Comparing films that contain oxygen against a target ionisation energy

This brief searches 9 films that contain oxygen for one whose ionisation energy is 10.30 eV, to within 0.20 eV. Each candidate is calculated in turn with HISS, using the unnamed code. The crystal structures had been relaxed with r2SCAN before these calculations. For each candidate, the band gap is already available from earlier calculations.

```
candidate         crystal structure    film  band gap (eV)
BaSrCa2Sb2O(100)               I4mm   9.6 Å            0.7
Sr2FeO3(010)                   Immm   7.6 Å            2.7
AuO(110)                     P2_1/c  10.9 Å            0.7
Cu2O(311)                     Pn-3m   7.6 Å            1.0
SiO2(101)                  P4_12_12  12.3 Å            8.5
V2O5(100)                      Pmmn   7.1 Å            4.2
BiVO4(101)                   I4_1/a   9.3 Å            4.4
NiAsO4(110)                  I4_1md  13.2 Å            2.0
Mg4NiO5(100)                   C2/m   8.6 Å            0.9
```

The choice here is guided by earlier results for films that contain oxygen: a larger band gap mostly comes with a higher ionisation energy.

For BiVO4(101), the first candidate, the calculated ionisation energy is 7.43 eV. The result lies below the target. The next candidate therefore has a larger band gap: SiO2(101), at 8.5 eV, which gives 10.35 eV. This crystal is the one that was looked for, and the search ends here.